Target: band gap of MgTiO3 (P4mm) equal to 2.794 eV, within 0.010 eV. The pressure needed is found from WC calculations in SIESTA. Prior to these calculations, all structures had been relaxed with r2SCAN. Runs are possible only at the following settings: 0, 2.5, 5 and 10 GPa.

A first run at 10 GPa gives 2.598 eV. With the first value too low and the first setting already at the edge of the range, all remaining candidates lie on one side. The run at 5 GPa followed, giving 2.798 eV. The result lies within the tolerance of the target, so the search was ended after two runs. The interpolated setting for 2.794 eV is about 5.10 GPa.